Finding the biaxial strain in its plane that gives SnPbI6 (single layer) a chosen minimum direct gap

At what biaxial strain in its plane does the minimum direct gap of SnPbI6 (single layer) come to 0.97 eV, within 0.01 eV? I answered this with LDA calculations in GPAW. Prior to the calculations reported here, each structure was relaxed with PBEsol. Only a fixed set of settings was available for the calculations, namely 0, +1.2, +2.4 and +4.8 %, so the answer has to be one of these.

A first run was made at 0 %, and the result is 0.93 eV. The first run used the setting at one end of the available range, and the value it gave was too low. This meant that only the settings on one side of it were left to try, so the next run used +2.4 %, which gave 1.02 eV. A linear estimate from the last two runs puts the target at roughly +1.1 %, so the next run was at +1.2 %, the closest setting available. It gives 0.97 eV. This lies close enough to the target of 0.97 eV, and the search was therefore stopped after three runs.

The table below lists all of the runs described above, in the order in which they were carried out.

| strain (%) | minimum direct gap (eV) |
|---|---|
| 0 | 0.93 |
| 2.4 | 1.02 |
| 1.2 | 0.97 |